Electron affinity of films with (010) faces: search for a target value

The aim is a crystal among 11 films with (010) faces whose electron affinity is 4.981 eV, within 0.100 eV. The electron affinity is obtained with PBEsol in Quantum ESPRESSO 7.5 for one candidate after another.

Earlier calculations provide the band gap of all candidates. They are listed here.

| candidate | crystal structure | film | band gap (eV) |
|---|---|---|---|
| Mg4TeSe3(010) | Cm | 8.6 Å | 2.6 |
| Al2GaAs2P(010) | Imm2 | 11.9 Å | 1.0 |
| AgBiO2(010) | C2/m | 8.8 Å | 1.2 |
| Zn5TeSe3S(010) | Imm2 | 6.0 Å | 1.5 |
| Al3Ga2InAs6(010) | Cm | 6.1 Å | 0.2 |
| LaYSc2O6(010) | Cm | 5.2 Å | 2.8 |
| Sb4Te3Se3(010) | C2/m | 8.3 Å | 0.7 |
| Ga4InP5(010) | Cm | 7.8 Å | 1.2 |
| RbK5Cl6(010) | C2/m | 6.7 Å | 4.1 |
| ZnBeTeS(010) | Cm | 9.7 Å | 2.0 |
| AlInO3(010) | Cc | 6.1 Å | 2.1 |

The choice among films with (010) faces is guided by earlier results. Within films with (010) faces, a larger band gap mostly comes with a smaller electron affinity. A first calculation for RbK5Cl6(010) yields 1.546 eV. With the value too low, the next candidate is Sb4Te3Se3(010), with a smaller band gap (0.7 eV). It yields 4.157 eV. Since the value is below the target, Al3Ga2InAs6(010) is chosen for its smaller band gap of 0.2 eV. Its result is 5.007 eV. The search ends with this crystal, which meets the target of 4.981 eV after three runs.